Screening crystals of space group P3m1 for a target value of the Debye temperature

From 10 crystals of space group P3m1, a crystal is to be identified whose Debye temperature is 503 K, within 10 K. The Debye temperature is obtained one candidate at a time from PBEsol calculations in Quantum ESPRESSO. The candidates are listed below together with their known mean atomic mass.

```json
[
  {"candidate": "Zn4TeS3", "mean atomic mass (u)": 60.7},
  {"candidate": "B3SbAs2", "mean atomic mass (u)": 50.7},
  {"candidate": "BaGaGeH", "mean atomic mass (u)": 70.2},
  {"candidate": "InBP2", "mean atomic mass (u)": 46.9},
  {"candidate": "TiAlCu", "mean atomic mass (u)": 46.1},
  {"candidate": "Sc2AlN3", "mean atomic mass (u)": 26.5},
  {"candidate": "GaInBP3", "mean atomic mass (u)": 48.0},
  {"candidate": "CdZnS2", "mean atomic mass (u)": 60.5},
  {"candidate": "Cd2HgTe3", "mean atomic mass (u)": 134.7},
  {"candidate": "YAgS2", "mean atomic mass (u)": 65.2}
]
```

The choice is guided by earlier results for crystals of space group P3m1: where the mean atomic mass is higher, the Debye temperature mostly takes a smaller value.

The first candidate is CdZnS2, whose Debye temperature comes out as 268 K. Since the value is too low, a candidate with a lower mean atomic mass is chosen, namely Sc2AlN3 (26.5 u). The calculation gives 558 K. The result lies above the target. The next choice is therefore TiAlCu, whose mean atomic mass of 46.1 u is higher. Its result is 406 K. Since the required mean atomic mass should lie between 26.5 u and 46.1 u, as the results and the guiding rule indicate, and since no untried candidate has a mean atomic mass in that interval, the search closes without a result. The closest value found was Sc2AlN3's, 558 K.